The target is a density of 4.605 g/cm³, with a tolerance of 0.300 g/cm³, among 13 crystals of space group Fmmm. Each candidate is calculated separately with PBE in VASP.

The table below gives the known mean atomic mass of each candidate.

```
candidate,mean atomic mass (u)
Sb,121.76
Cu,63.55
B3P2,18.88
NaB2,14.87
Al2O,23.32
Mg3SeS2,36.00
Ti4Ta,74.48
TeF,73.30
CsSi4Sb2,69.82
MoSi4,41.66
PrW2I2,152.48
Sn,118.71
CaTb2F2,79.19
```

For crystals of space group Fmmm, earlier results link a higher mean atomic mass to a higher density in most cases. This is used to pick the next candidate.

Starting with CsSi4Sb2, the calculated density is 4.075 g/cm³. Too low. The next candidate is CaTb2F2, whose mean atomic mass is higher at 79.19 u, and it gives 4.620 g/cm³. That is within the tolerance, so this crystal is the one being looked for.